# Tuning the density of Si (Pm-3m) by share of Si replaced by Bi

Goal: find the share of Si replaced by Bi at which the density of Si (Pm-3m) equals 5.87 g/cm³ to within 0.40 g/cm³. Method: r2SCAN calculations in VASP. Runs can be done at 0, 25, 62.5, 87.5 and 100 %, and at no other setting.

The first run, at 87.5 %, gives 9.52 g/cm³. Too high. A single run does not say which way to change the setting, so the next run is at 62.5 %. It gives 8.43 g/cm³.

A straight line through the last two runs reaches the target at about 4 %. The nearest available setting is 0 %, and it gives 2.91 g/cm³. A linear estimate from the last two runs puts the target near 34 %. We use the closest available setting, 25 %. It gives 5.85 g/cm³. This lies within the tolerance around the target, and the search is complete after four runs.